## Finding the strain along [010] under uniaxial stress that gives Cu3SeC (Amm2) a wanted uniaxial stress

We want the uniaxial stress of Cu3SeC (Amm2) to be -0.9 GPa, within 0.1 GPa, and vary the strain along [010] under uniaxial stress to get there. The calculations use PET-MAD-S 1.6 in UPET. Possible runs are restricted to the settings -1.6, -0.8, +0.8 and +1.6 %.

A first calculation at +1.6 % gives 1.2 GPa. Current value: too high. Because more stretching needs more tensile stress, the search moves toward -0.8 %. Result: -0.5 GPa. From the last two results, a straight line meets the target at roughly -1.36 %. The run at -1.6 %, the closest available, gives -0.9 GPa. The result falls within the tolerance. No further runs are needed.

For reference, here are the runs described above, listed in the order they were done.

| strain (%) | uniaxial stress (GPa) |
|---|---|
| 1.6 | 1.2 |
| -0.8 | -0.5 |
| -1.6 | -0.9 |